## Reaching a set band gap in MgI2 (R-3m) by changing the biaxial strain in the (0001) plane

The question is at which biaxial strain in the (0001) plane the band gap of MgI2 (R-3m) reaches 3.22 eV, within 0.01 eV. We answer it with PBE+D3(BJ) calculations in VASP 6.6.1. The settings we can actually compute are -2.4, -1.6, -0.8 and 0 %, and no others.

We start at 0 % and get 3.24 eV.
The first run used an end of the available range and gave a value above the target. Only settings on one side remain, so -1.6 % is run next. It gives 3.17 eV.
The linear estimate from the last two runs is about -0.46 %. The nearest setting we can use is -0.8 %: 3.22 eV.
That lands within the tolerance around the target 3.22 eV, and we stop.